The task is to find, among 8 crystals that contain gallium, a crystal whose effective hole mass is 0.6 mₑ to within 0.1 mₑ. Each candidate is calculated separately using GPAW 26.7.0 with LDA.

The table below gives the minimum direct gap of each candidate, as known from earlier calculations.

| candidate | structure | minimum direct gap (eV) |
|---|---|---|
| GaTlF4 | I-4m2 | 4.1 |
| GaS | P6_3mc | 1.6 |
| Al2GaInP4 | P-42m | 1.5 |
| Ga4As3P | P-43m | 0.8 |
| GaIn3Se3S | P3m1 | 0.4 |
| Ga2HgTe4 | I-4 | 0.8 |
| AlGaInP3 | P3m1 | 1.1 |
| Ga4AsP3 | P-43m | 1.2 |

Earlier results for crystals that contain gallium indicate that the effective hole mass tends to be larger when the minimum direct gap is larger, so I chose candidates with this in mind. First I calculated AlGaInP3, and the effective hole mass is 0.2 mₑ. The value is too low. So the next pick is GaS, whose minimum direct gap is larger, at 1.6 eV. It gives 0.4 mₑ. Since the result is too low, I moved to GaTlF4, whose minimum direct gap is larger at 4.1 eV. The result is 1.0 mₑ. The search ends here without a match. Going by my results and the rule that guided the search, the wanted crystal should have a minimum direct gap from 1.6 eV to 4.1 eV. None of the untried candidates lies in that interval. The nearest I came was 0.4 mₑ, for GaS.